**Screening crystals of four elements for a target band gap**

The aim is to find, among 11 crystals of four elements, a crystal whose band gap is within 0.1 eV of 4.9 eV. Each candidate is calculated in turn with G0W0@HSE06 in VASP 6.6.1. Prior to these calculations, the structures were relaxed with r2SCAN. The known mean atomic mass of the candidates is as follows:

| candidate | mean atomic mass (u) |
|---|---|
| Sc2GaInN4 (Cm) | 41 |
| AlInAsP (P3m1) | 62 |
| ZnAlAsSe (R3m) | 62 |
| ZnAg2SnS4 (Ama2) | 66 |
| Mg2AlGa3O8 (Cm) | 29 |
| Sr2HfTiO6 (I4/m) | 50 |
| BaCaTi2O6 (P4/mmm) | 37 |
| Mg2GeSnS6 (R3) | 43 |
| Ca3HfSnO7 (I4mm) | 44 |
| Zn2CdSeS2 (P3m1) | 64 |
| Ba2ZrTiO6 (P4mm) | 51 |

The choice uses the trend found earlier for crystals of four elements: a higher mean atomic mass mostly comes with a smaller band gap. We start with Ba2ZrTiO6, whose band gap comes out as 4.4 eV. Since the result is too low, we turn to a lower mean atomic mass and take Ca3HfSnO7 (44 u). It gives 5.3 eV. A straight line through the last two results puts the target at a mean atomic mass of about 47 u. Of those left, Sr2HfTiO6 (50 u) comes nearest and gives 4.9 eV. This is the crystal sought, and the search ends.